Which of the films with (100) faces comes closest to the wanted work function

The goal is a crystal with a work function of 5.218 eV, within 0.090 eV, from among 13 films with (100) faces. Each candidate is computed separately using LDA in VASP.

Values of the mean nearest-neighbour distance from earlier calculations are given below for all candidates.

| candidate | crystal structure | film | mean nearest-neighbour distance (Å) |
|---|---|---|---|
| SrSi(100) | Cmcm | 4.7 Å | 2.70 |
| NbW(100) | Cmmm | 9.6 Å | 2.68 |
| TaWMo(100) | Fmm2 | 4.7 Å | 2.52 |
| Ca2CuCl2O2(100) | I4/mmm | 7.6 Å | 2.24 |
| NiCu4(100) | C2/m | 7.1 Å | 2.42 |
| ZrPtSi2(100) | Pmn2_1 | 6.1 Å | 2.53 |
| PdPtSi2(100) | Pmn2_1 | 7.1 Å | 2.37 |
| VIrO4(100) | Cmmm | 6.3 Å | 1.86 |
| CaBe2Ge2(100) | P4/nmm | 3.9 Å | 2.35 |
| CaMoS2Cl(100) | I-4m2 | 3.8 Å | 2.32 |
| FeCoNi(100) | C2/m | 11.9 Å | 2.38 |
| TiSi(100) | Pnma | 12.8 Å | 2.43 |
| TiWO4(100) | I-4m2 | 5.8 Å | 1.86 |

For films with (100) faces, earlier results indicate that the work function is mostly smaller where the mean nearest-neighbour distance is larger. This serves as a guide. Starting with PdPtSi2(100), the result is 5.034 eV. The result falls short of the target. The next candidate should have a smaller mean nearest-neighbour distance, and CaMoS2Cl(100), at 2.32 Å, is chosen. It yields 4.909 eV. Contrary to the expected tendency, CaMoS2Cl(100) lies further from the target than before. The mean nearest-neighbour distance alone does not decide the outcome, and the search goes on. To raise the value, a candidate with a smaller mean nearest-neighbour distance is taken: Ca2CuCl2O2(100), at 2.24 Å. The result is 5.257 eV. The result matches the target of 5.218 eV within the tolerance. This crystal is the one looked for.